The target is a mean nearest-neighbour distance of 1.0974 Å with a tolerance of 0.0200 Å, among 16 crystals that contain lead. Calculations use SevenNet-0+D3(BJ) in SevenNet, one candidate at a time.

Known values of mean atomic mass for all candidates:

| candidate | structure | mean atomic mass (u) |
|---|---|---|
| ZrAl2PbO6 | R32 | 44.84 |
| NbAlPb2O6 | Pmm2 | 63.03 |
| SrCaSnPbO6 | Cm | 54.96 |
| PbGeO3 | cubic perovskite | 65.57 |
| SrTi2PbO6 | P4/mmm | 48.65 |
| SiPbAs2 | R3m | 96.28 |
| CaHf2PbO6 | Pmm2 | 70.03 |
| Nb2Co2SnPb | P-4m2 | 104.93 |
| ScTaPb2O6 | Amm2 | 73.63 |
| SrPbF4 | P4/nmm | 61.80 |
| PbZrO3 | P4mm | 69.28 |
| SiPbO4 | Cmmm | 49.88 |
| ZrGePb2O6 | I4mm | 67.42 |
| Sr2ZrPbO6 | Amm2 | 56.97 |
| Ba4Zr2HfPbO12 | I4/mmm | 65.47 |
| CuPbH12N2O6 | P-1 | 18.49 |

Among crystals that contain lead, a higher mean atomic mass has mostly gone with a larger mean nearest-neighbour distance in earlier results, and the search uses this.

The first candidate is PbGeO3, with a mean nearest-neighbour distance of 2.0944 Å. This is too high, so the next candidate has a lower mean atomic mass: CuPbH12N2O6, at 18.49 u. It gives 1.1111 Å. That matches the target of 1.0974 Å, and the search among the crystals stops here.